Which of 9 crystals that contain aluminium has a band gap of 1.17 eV, within 0.20 eV? We answer this by calculating candidates one by one with HSE06@PBE in GPAW 26.7.0. These calculations start from structures previously relaxed with LDA. Below we list the mean atomic mass of all candidates, which is already known.

<table>
<tr><th>candidate</th><th>structure</th><th>mean atomic mass (u)</th></tr>
<tr><td>Al3As2P</td><td>I-4m2</td><td>43.6</td></tr>
<tr><td>LaLuAl2O6</td><td>I-42m</td><td>46.4</td></tr>
<tr><td>Al2AsP</td><td>P-4m2</td><td>40.0</td></tr>
<tr><td>AlGaIn2As2P2</td><td>Pmm2</td><td>67.3</td></tr>
<tr><td>AlGa6InAs6P2</td><td>Cm</td><td>67.0</td></tr>
<tr><td>GaAlSb2</td><td>F-43m</td><td>85.1</td></tr>
<tr><td>Al4InBN6</td><td>P3m1</td><td>26.5</td></tr>
<tr><td>AlInAsP</td><td>R3m</td><td>61.9</td></tr>
<tr><td>LuAl2GaO6</td><td>R3</td><td>39.5</td></tr>
</table>

In earlier results for crystals that contain aluminium, the mean atomic mass and the band gap mostly move in opposite directions, those with a higher mean atomic mass having a smaller band gap. We follow this trend in choosing.

A first calculation for Al2AsP yields a band gap of 1.89 eV. Since the result is too high, we move to LaLuAl2O6, whose mean atomic mass of 46.4 u is higher. Its result is 5.64 eV. The result for LaLuAl2O6 moved away from the target, against the rule of thumb, so the mean atomic mass is evidently not all that matters. Being above the target, this points to a higher mean atomic mass, so we try GaAlSb2 at 85.1 u. It yields 1.06 eV. This is the crystal we wanted, and the search ended after three runs.